This search looks for a minimum direct gap of 7.0 eV, within 0.2 eV, among 13 crystals of two elements, calculating one candidate at a time with B3PW91 in PySCF 2.15.1. The geometries used here were relaxed with r2SCAN in an earlier step.

The candidates and their known mean atomic masses:

\begin{tabular}{lrr}
\hline
candidate & structure & mean atomic mass (u) \\
\hline
TlCl & CsCl type & 119.91 \\
PbSe & rock salt & 143.09 \\
PbSe & NiAs type & 143.09 \\
BaS & rock salt & 84.70 \\
Si7Ge & Pm & 33.65 \\
BaTe & rock salt & 132.47 \\
SiSn & wurtzite & 73.40 \\
KCl & rock salt & 37.27 \\
Cu2S & Pn-3m & 53.05 \\
PbTe & NiAs type & 167.40 \\
KCl & CsCl type & 37.27 \\
KBr & rock salt & 59.50 \\
CdS & wurtzite & 72.23 \\
\hline
\end{tabular}

For crystals of two elements, earlier results show mean atomic mass and minimum direct gap mostly moving in opposite directions. A higher mean atomic mass therefore points to a smaller minimum direct gap.

First calculated is TlCl: 3.2 eV.

Too low, so the search moves to a lower mean atomic mass and takes KCl (rock salt) (37.27 u), which yields 6.9 eV.

This crystal is the one sought, and the search ends.